## Among films that contain silicon, a crystal with the right ionisation energy

Which of 11 films that contain silicon has an ionisation energy of 4.6 eV, within 0.1 eV? To find out, the ionisation energy is calculated with PBEsol in GPAW, one candidate at a time. What earlier calculations tell us about the band gap of the candidates is summarised in this table.

```
candidate       crystal structure                               film  band gap (eV)
SiGe(001)                    C2/m                   20.1 Å, H-capped          0.668
Si5S2O8(001)                    –              9 Å, S at the surface          3.130
SiPbC2(11-20)                P3m1                              6.8 Å          0.253
SiGeO4(100)                  Cmmm                             12.1 Å          2.845
Si4Cl(0001)                     –  13 Å, H-capped, Cl at the surface          0.501
Si2PbC3(11-20)               P3m1                              6.6 Å          0.416
Si2Ge2SnC(100)               Imm2                              3.6 Å          0.760
CdSiTeC(11-20)               P3m1                              7.7 Å          0.410
SiO2(001)                P4_12_12                             10.6 Å          3.778
Ti2SiO3(11-20)                  –             8 Å, Si at the surface          0.338
ZnSiN2(010)                Pna2_1                              6.2 Å          2.413
```

Earlier results for films that contain silicon offer a useful guide: among them, a larger band gap mostly goes with a higher ionisation energy. That pattern shapes the choice of which candidate to try.

For Ti2SiO3(11-20), the first crystal tried, the result is 4.2 eV.

The result falls short, which calls for a crystal with a larger band gap. The choice falls on Si2Ge2SnC(100), at 0.760 eV, and the calculation gives 4.8 eV.

On a linear estimate from the last two results, the target lies at a band gap near 0.619 eV. SiGe(001), with 0.668 eV, is the closest of the remaining crystals and gives 4.6 eV.

With that, the target of 4.6 eV is met within the tolerance, and the search has found its crystal after three runs.